Our question concerns Al (fcc): what share of Al replaced by Co brings its volume per atom to 10.89 Å³, give or take 0.20 Å³? To find out, we run PET-OMat-S calculations in UPET. Keep in mind that runs are available only at 0, 25, 50, 75 and 100 %, so the answer has to be one of these values.

The first calculation, at 0 %, yields 16.43 Å³. Since the first run already sat at an end of the range and came out too high, the search can only move the other way. 25 % gives 13.59 Å³. Fitting a straight line through the last two runs, we expect the target at about 49 %, so the next run is at 50 %, the nearest possible setting. It gives 11.59 Å³.

Since the last step helped but fell short, we take a further step to 75 %. The result is 11.39 Å³. The direction was right, the distance too small. Going on to 100 %, we get 10.87 Å³. This result is within the tolerance, which completes the search.